Which of the crystals that contain titanium has the wanted phonon-limited resistivity at 300 K

Among 13 crystals that contain titanium, we look for a phonon-limited resistivity at 300 K of 24 μΩ cm with a tolerance of 2 μΩ cm. The phonon-limited resistivity at 300 K of each candidate is calculated with r2SCAN in the unnamed code, one at a time. The following table gives the Fermi velocity of the candidates, taken from earlier calculations.

| candidate | structure | mean Fermi velocity (×10⁵ m/s) |
|---|---|---|
| TiVCN | R3m | 4.3 |
| TiAlCuIr | F-43m | 3.0 |
| TiMoC2 | P-3m1 | 3.5 |
| TiMoGe2 | P4mm | 5.5 |
| TiN | rock salt | 7.3 |
| TiNbRuMo | F-43m | 4.1 |
| TiGa3 | I4/mmm | 6.0 |
| HfTiCO | P4/mmm | 6.4 |
| ZrTiCN | R3m | 6.8 |
| TiAlC2 | R-3m | 4.9 |
| Ti2GaC | R-3m | 4.7 |
| Ti2GaN | R3m | 3.7 |
| Ti2RuMo | P4/mmm | 5.0 |

For crystals that contain titanium, earlier results give a useful rule: when the Fermi velocity is higher, the phonon-limited resistivity at 300 K is mostly lower. The choice below follows this rule.

The first candidate is TiMoC2. Its phonon-limited resistivity at 300 K comes out as 70 μΩ cm. The result is above the target. The next choice is a crystal with a higher Fermi velocity: ZrTiCN, at 6.8 ×10⁵ m/s. It gives 16 μΩ cm. Linear estimate from the last two results: Fermi velocity about 6.3 ×10⁵ m/s. The nearest remaining candidate, HfTiCO at 6.4 ×10⁵ m/s, gives 24 μΩ cm. This matches the target of 24 μΩ cm within the tolerance, so this crystal is the one we are looking for.